## Target density: candidates from crystals of two elements

Runs with PBE+D2 in Quantum ESPRESSO are made on 12 crystals of two elements, one candidate at a time, to find one with a density of 4.1 g/cm³ to within 0.2 g/cm³. Each candidate's mean atomic mass is already on hand and is given in the table below.

| candidate | mean atomic mass (u) |
|---|---|
| LiPd (WC type) | 56.68 |
| GaP (wurtzite) | 50.35 |
| MnCl2 (CdI2 type) | 41.95 |
| MnCl2 (fluorite) | 41.95 |
| Si5Ge3 (P-43m) | 44.79 |
| MnCl2 (R-3m) | 41.95 |
| MnS (rock salt) | 43.50 |
| ScAl3 (Cu3Au type) | 31.48 |
| SiGe (zinc blende) | 50.36 |
| CoAg (WC type) | 83.40 |
| AlN (wurtzite) | 20.49 |
| MoS2 (P6_3/mmc) | 53.36 |

Among crystals of two elements, a higher mean atomic mass has mostly gone with a higher density in earlier results. The search uses this as a guide.

Starting with AlN: 3.2 g/cm³. That is too low, so a crystal with a higher mean atomic mass is next: ScAl3, whose mean atomic mass is 31.48 u. It gives 3.0 g/cm³. The rule of thumb fails for ScAl3, whose result is further off than before. So more than mean atomic mass is at work here. Carrying on. As the result is below the target, the next candidate should have a higher mean atomic mass. MnCl2 (CdI2 type), at 41.95 u, comes out at 3.1 g/cm³. Too low. Moving to a higher mean atomic mass, we try GaP (50.35 u), which gives 4.2 g/cm³. That is the one. Four runs in all.